**Setting the mean nearest-neighbour distance of SnNCl (P3m1) through the strain along [1-100] under uniaxial stress**

Take SnNCl (P3m1). We change its strain along [1-100] under uniaxial stress until the mean nearest-neighbour distance is 2.249 Å, within 0.004 Å. The calculations are PBE+D3(BJ), done in GPAW 26.7.0. The catch is that runs exist for -3, -2, -1 and 0 % and for nothing in between.

The first run is at 0 %. It gives 2.305 Å. Right now we are too high. From physics, stretching a crystal usually moves its atoms apart. So the next run should use -1 %. That run gives 2.276 Å. A linear estimate from the last two points puts the target near -1.9 %. We run at -2 %, the closest available setting. That gives 2.249 Å. That is close enough to the target. The search took three runs.

The table below lists every run described so far. They appear in the order in which they were done.

| strain (%) | mean nearest-neighbour distance (Å) |
|---|---|
| 0 | 2.305 |
| -1 | 2.276 |
| -2 | 2.249 |